Locating a crystal with a specified effective hole mass among crystals that contain niobium

This search aimed to find, among 9 crystals that contain niobium, one whose effective hole mass came within 0.08 mₑ of 0.76 mₑ. Each candidate was calculated in turn with r2SCAN+rVV10 using VASP.

Before the search, the band gap of every candidate was available from earlier work, and these values were tabulated as follows.

| candidate | structure | band gap (eV) |
|---|---|---|
| NbGaC2 | P6_3mc | 0.4 |
| Na2TaNbO6 | C2 | 4.3 |
| Nb2O5 | Cm | 3.0 |
| Na2NbSbO6 | R-3 | 3.2 |
| NbFeP | half-Heusler | 0.7 |
| NbFeBi | half-Heusler | 0.8 |
| NbSn2BiO6 | R3 | 2.0 |
| NbTl3P2Cl2 | Fmm2 | 1.1 |
| K2TaNbO6 | C2 | 4.2 |

Previous results for crystals that contain niobium indicated that the band gap and the effective hole mass mostly rose together, with a larger band gap usually meaning a larger effective hole mass. This informed the selection.

First, Nb2O5 was calculated, with a result of 2.00 mₑ. The value exceeded the target, and NbFeBi, whose band gap of 0.8 eV was smaller, was calculated next. It gave 0.95 mₑ. Based on a linear estimate from the last two results, the target corresponded to a band gap of about 0.4 eV. Next came NbGaC2, the nearest remaining candidate (0.4 eV), which gave 0.73 mₑ. It was thus the crystal the search had aimed at, and no further candidates were examined.